Screening of crystals of space group I4mm for a target formation energy

The question is which of 11 crystals of space group I4mm has a formation energy of −2.5964 eV/atom, within 0.1000 eV/atom. The formation energy is calculated for one candidate at a time with PBEsol in the unnamed plane-wave code.

For all candidates the mean atomic mass is available in advance. It is listed below.

| candidate | mean atomic mass (u) |
|---|---|
| Ta4CrRu3N4 | 95 |
| TaNbO5 | 51 |
| SrNiGe3 | 73 |
| YSc7In4N12 | 43 |
| SrZnOsO4 | 58 |
| Ba3SrNb2Al2O12 | 47 |
| LuVCd | 113 |
| KNaFeF4 | 28 |
| SrCdRuO4 | 52 |
| Ba3SrZr2Pb2O12 | 64 |
| Fe2CoNi2 | 58 |

In earlier results for crystals of space group I4mm, the mean atomic mass and the formation energy mostly rise together, a higher mean atomic mass corresponding to a higher formation energy. This trend directs the search.

Ba3SrNb2Al2O12 is calculated first and gives −3.0123 eV/atom. Since the value is too low, the search moves to a higher mean atomic mass and takes SrZnOsO4 (58 u), which yields −1.4082 eV/atom. The last two results, connected by a straight line, point to a mean atomic mass of about 50 u. The next candidate is therefore TaNbO5, whose mean atomic mass of 51 u is closest. Its result is −2.6461 eV/atom. This crystal is therefore the one sought, and the search ends.